### Target mean nearest-neighbour distance for TiPdGe (P-62m): a search over biaxial strain in the (0001) plane

Here the biaxial strain in the (0001) plane is varied until the calculated mean nearest-neighbour distance of TiPdGe (P-62m) lies within 0.001 Å of 2.576 Å. All runs use SevenNet-0 in SevenNet 0.13.0. No runs can be made between the listed settings, which are -3, -2, -1 and 0 %.

At 0 %, the starting point, the result is 2.582 Å. It is known that stretching a crystal usually moves its atoms apart. With the value so far too high, the workflow continues on the side this indicates and calculates -2 %, which yields 2.567 Å. The linear estimate from the last two runs is about -0.8 %. Taking the nearest available setting, -1 %, the calculation gives 2.576 Å. This meets the target within the allowed tolerance, and the search ends with three runs in total.